**Which biaxial strain in the (0001) plane gives the wanted density for BaPb3 (R-3m)**

The density of BaPb3 (R-3m) should come to 9.186 g/cm³, within 0.010 g/cm³. I searched for the biaxial strain in the (0001) plane that does this, using r2SCAN in VASP. The calculations can only be done at -2.25, -1.5, -0.75 and 0 %, so those are the values to pick from.

I started at -2.25 %. That gave 9.482 g/cm³. We are too high at this point. It is known that stretching a crystal usually lowers its density. That points to -1.5 %, which gives 9.379 g/cm³. A straight line through the last two runs reaches the target at about -0.09 %. The nearest available setting is 0 %. It gave 9.189 g/cm³. This lies within the tolerance of the target. The search took three runs.